We search 11 point defects in crystals that contain aluminium for a defect formation energy of 11.9 eV, within 0.4 eV, calculating one candidate after another with PBEsol as implemented in Quantum ESPRESSO.

Each candidate's outward shift of the neighbours has been calculated before, and the values are gathered here.

| candidate | crystal structure | defect | mean outward shift of neighbours (Å) |
|---|---|---|---|
| Ti3Al8Mo | Imm2 | Al vacancy (site 7 of 8), cell of 23 atoms | -0.01 |
| Zn3Al2Ge3N8 | Cmm2 | Ge vacancy (site 2 of 2), cell of 31 atoms | 0.55 |
| Ti4Nb3Al9 | P4/mmm | Ti-on-Al antisite (next to 8 Al and 4 Ti), cell of 32 atoms | 0.02 |
| ScAlInN3 | P3m1 | Al-on-In antisite, cell of 24 atoms | -0.12 |
| AlGa4InN6 | P3m1 | Al-on-Ga antisite (site 1 of 4), cell of 36 atoms | -0.05 |
| LaAlO3 | Imma | O vacancy (site 2 of 2), cell of 39 atoms | 0.00 |
| Al3As2P | P3m1 | P-on-Al antisite (next to 1 As and 3 P), +1.2% biaxial strain in the (0001) plane, cell of 24 atoms | -0.01 |
| InAlN2 | P3m1 | In vacancy, cell of 35 atoms | 0.05 |
| AlGaIn2O6 | Cm | Al-on-In antisite (7-fold site), cell of 30 atoms | -0.12 |
| Al3InO6 | R3 | Al vacancy (site 2 of 3), cell of 39 atoms | 0.17 |
| GaAlN2 | P3m1 | Al-on-Ga antisite, −2% biaxial strain in the (0001) plane, cell of 36 atoms | -0.05 |

Among point defects in crystals that contain aluminium, earlier results indicate that the outward shift of the neighbours and the defect formation energy tend to rise together. This is used to guide the choice. Our first calculation, for the In vacancy in InAlN2, yields 6.5 eV. With the result below the target, we try the Al vacancy in Al3InO6, whose outward shift of the neighbours of 0.17 Å is larger. Its result is 12.0 eV. That makes it the crystal the search was after, and it ends after two runs.